## Cs2TaCl6 (Fm-3m): share of Cs replaced by K required for a target mean nearest-neighbour distance

At what share of Cs replaced by K does the mean nearest-neighbour distance of Cs2TaCl6 (Fm-3m) come to 2.669 Å, within 0.003 Å? This is settled by calculations with PBE in CP2K 2026.2. Calculations are available only at 0, 25, 50, 75 and 100 %.

The initial run at 50 % yields 2.700 Å. Since the value is too high and one run leaves the direction open, the next run is at 0 %, giving 2.724 Å. The direction was wrong, so 100 %, on the other side, is tried next. It gives 2.669 Å. This lies within the tolerance, and the search ends after three runs.